Band gap among crystals that contain gallium

We calculate the band gap of 8 crystals that contain gallium one after the other with PBE in VASP, until a value lies within 0.1 eV of 6.1 eV. For each candidate, the formation energy is known from earlier calculations:

```
candidate           formation energy (eV/atom)
Al5GaN6 (P3m1)                          −1.251
Al2GaInO6 (P-3m1)                       −2.311
Al2Ga5In3Sb10 (Pm)                      −0.134
GaIn3N4 (P6_3mc)                        −0.027
Al3Ga3In2N8 (Pm)                        −0.603
BaLiGaF6 (P312)                         −3.160
Ti3GaN4 (Pm-3m)                         −1.185
Cs2GaBSe6 (P2_1)                        −0.691
```

Among crystals that contain gallium, a higher formation energy has mostly gone with a smaller band gap in earlier results, and the search uses this as a guide.

We start with Al2Ga5In3Sb10: 0.0 eV. Too low. Next is BaLiGaF6, whose formation energy is lower at −3.160 eV/atom. Result: 6.1 eV. This value matches the target of 6.1 eV within the tolerance, so the search ends with this crystal.